At which strain along [001] under uniaxial stress does the lattice thermal conductivity at 300 K of CaO (rock salt) reach 22 W/(m K), within 1 W/(m K)? We answer this with calculations using PET-MAD-S 1.6+D3(BJ) in UPET. Only the settings -1.5, 0, +1.5 and +3 % can be used for the runs, so we have to pick from this list.

Our first run is at 0 %. It gives 30 W/(m K). Since the value is too high and we do not yet know which way to go, we add a run at -1.5 %, which gives 31 W/(m K). The last change went in the wrong direction. On the other side, at +1.5 %, the result is 26 W/(m K). A straight line through the last two runs reaches the target at about +3.9 %. The nearest setting available is +3 %, and it gives 22 W/(m K). This falls within the tolerance, so the search is finished.